## Selection from crystals that contain titanium by phonon-limited resistivity at 300 K

Target: a phonon-limited resistivity at 300 K of 16.4 μΩ cm within 1.0 μΩ cm, among 13 crystals that contain titanium. Each candidate was calculated individually with r2SCAN using the unnamed code.

The candidates and their Fermi velocities, as obtained in earlier calculations, are as follows.

| candidate | structure | mean Fermi velocity (×10⁵ m/s) |
|---|---|---|
| TiVCN | P3m1 | 3.37 |
| TiTaRe2 | P4mm | 5.55 |
| TiN | rock salt | 7.32 |
| Ti2RuMo | P4/mmm | 4.98 |
| TiAg | P-3m1 | 2.34 |
| TiAlNiCu | F-43m | 3.29 |
| TiAlCu2 | P4mm | 3.94 |
| TiW3 | P4/mmm | 5.92 |
| TiAl | I4_1/amd | 3.38 |
| TiNbN2 | Pmm2 | 2.87 |
| TiAl | P-3m1 | 3.98 |
| Ti2RuMo | Heusler | 4.87 |
| Ti2GaC | R-3m | 4.70 |

Earlier results for crystals that contain titanium show that those with a higher Fermi velocity mostly have a lower phonon-limited resistivity at 300 K. This trend guided the choice of candidates.

The first candidate is Ti2RuMo (Heusler), with a phonon-limited resistivity at 300 K of 10.8 μΩ cm. The result is too low. The next candidate, TiAl (P-3m1), has a lower Fermi velocity (3.98 ×10⁵ m/s) and gives 41.2 μΩ cm. Linear estimate: a Fermi velocity of about 4.71 ×10⁵ m/s. Nearest remaining candidate: Ti2GaC, with 4.70 ×10⁵ m/s. Result: 15.5 μΩ cm. This crystal meets the criterion, and the search stops here.